For TiRu (CsCl type), we search for the biaxial strain in the (110) plane that gives a density of 8.671 g/cm³ within 0.020 g/cm³, using r2SCAN in the unnamed plane-wave code. For this question, the data set offers runs at -1.6, -0.8, 0, +0.8 and +1.6 % and nowhere else.

The search begins at 0 %, which gives 8.577 g/cm³. The current value is too low, and stretching a crystal usually lowers its density. The search therefore continues with -1.6 %, where it finds 8.744 g/cm³.

A straight line through the last two runs reaches the target at about -0.90 %. The nearest available setting is -0.8 %, which gives 8.659 g/cm³. With this result inside the tolerance, the search is complete.